This part concerns PdPt5SiGe2 (Amm2). Using r2SCAN calculations in VASP, I search for the pressure at which its lattice parameter c is 6.525 Å, give or take 0.002 Å. For this question I am limited to the settings 0, 3, 6 and 9 GPa, and I cannot place runs between them.

I started at 0 GPa, which gives 6.559 Å. The value so far was too high. Since pressure usually shortens the lattice parameters, I moved to 3 GPa, on the side this points to, and obtained 6.541 Å. Drawing a straight line through the last two results, I estimate the target at roughly 5.7 GPa. I ran the closest available setting, 6 GPa, and got 6.526 Å. With that, the target of 6.525 Å is met within the tolerance, after three runs in total.